The aim is to identify which of 12 crystals that contain lithium has a volume per atom of 10.83 Å³, within 1.00 Å³. The volume per atom is calculated for one candidate at a time, using PBEsol in Quantum ESPRESSO. The table below gives the known mean atomic mass of every candidate.

```
candidate             mean atomic mass (u)
Li2IrReO6 (R3)                        48.8
KLiAgI3 (Pmm2)                        89.1
Li2AlPt (F-43m)                       59.0
Li8SnO6 (R-3)                         18.0
LiNbO3 (P4/mbm)                       29.6
LiI (rock salt)                       66.9
Cs3LiIBrCl2 (P4/mmm)                  85.4
NaLi3Te2 (Pn-3m)                      49.8
LiAg5Sn2 (Pm)                         98.0
LiVSO (R3m)                           26.5
Li3Ag2 (P4/mmm)                       47.3
Sr2LiReO6 (Fm-3m)                     46.4
```

Previous calculations on crystals that contain lithium show a tendency for the volume per atom to be larger when the mean atomic mass is higher. This tendency informs the choice of the next candidate.

Starting with Cs3LiIBrCl2, the result obtained is 42.62 Å³. The value lies above the target. The search therefore moves to Li8SnO6, whose mean atomic mass of 18.0 u is lower, and obtains 8.72 Å³. The straight line through the two latest results reaches the target at a mean atomic mass near 22.2 u. LiVSO, whose mean atomic mass of 26.5 u is the closest among those left, gives 11.00 Å³. This crystal is therefore the one sought, and the search ends after three runs.